At which strain along [0001] under uniaxial stress does the mean nearest-neighbour distance of Al3AsP2 (P3m1) come to 2.374 Å, within 0.002 Å? We answer this with PBE calculations in the unnamed code. Calculations can be run at -3.6, -2.4, -1.2 and 0 % and at no other settings.

The first run, at 0 %, gives 2.399 Å. The value so far is too high. Since stretching a crystal usually moves its atoms apart, the next run used -2.4 %, which gave 2.378 Å. Right direction, too short a step. We continue to -3.6 % and get 2.368 Å. The search ends without a match. Between the neighbouring settings -3.6 % and -2.4 % the result crosses 2.374 Å, but neither falls within tolerance. -2.4 % comes closest, with 2.378 Å, and a straight line between the two gives about -2.9 %.